Finding the biaxial strain in its plane that gives ZnBi2Te4 (single layer) the wanted minimum direct gap

What we want is the biaxial strain in its plane at which ZnBi2Te4 (single layer) has a minimum direct gap of 0.994 eV, give or take 0.004 eV. To find it, we run PBE calculations in GPAW. The runs available to us cover 0, +1.2, +2.4 and +3.6 %, and nothing in between.

We start at 0 % and get 1.050 eV. Look at where we started: an end of the range, and the value was already too high. Only one direction is left, so we go to +2.4 %, which gives 0.993 eV. So we are within the tolerance of the target and can stop here. Between the runs, an interpolation puts exactly 0.994 eV at about +2.36 %.